Screening crystals of space group Cm for a target value of band gap

Among 14 crystals of space group Cm, we look for one whose band gap comes to 1.8 eV within 0.1 eV, calculating the band gap with WC in GPAW 26.7.0 for one candidate after another. The geometries on which these values rest were obtained earlier by relaxation with PBEsol.

The mean atomic mass is already known for every candidate and is listed in the table below.

```json
[
  {"candidate": "NaLaZr2O6", "mean atomic mass (u)": 44.03},
  {"candidate": "ZnCd2HgTe4", "mean atomic mass (u)": 125.15},
  {"candidate": "Ga5InN6", "mean atomic mass (u)": 45.62},
  {"candidate": "AlGaIn2O6", "mean atomic mass (u)": 42.23},
  {"candidate": "Mg2ZnCd3O6", "mean atomic mass (u)": 45.60},
  {"candidate": "Ge2Sn2Te3Se", "mean atomic mass (u)": 105.56},
  {"candidate": "Ca2Si2As2PBr3", "mean atomic mass (u)": 55.69},
  {"candidate": "Al2GaIn3N6", "mean atomic mass (u)": 46.02},
  {"candidate": "AlGa2InO6", "mean atomic mass (u)": 37.72},
  {"candidate": "Ta2NbVO10", "mean atomic mass (u)": 47.55},
  {"candidate": "Zn4Te2SeS", "mean atomic mass (u)": 78.47},
  {"candidate": "NiPd2RuSi8", "mean atomic mass (u)": 49.77},
  {"candidate": "YGa2N3", "mean atomic mass (u)": 45.06},
  {"candidate": "GaIn5Sb3As3", "mean atomic mass (u)": 102.82}
]
```

Earlier results for crystals of space group Cm show that those with a higher mean atomic mass mostly have a smaller band gap. This guides the choice among the candidates.

We begin with Ga5InN6, for which the calculation gives 1.2 eV.

To raise the result, a crystal with a lower mean atomic mass is chosen, namely AlGaIn2O6 at 42.23 u, and it yields 1.8 eV.

With this value inside the tolerance, the crystal in question has been found.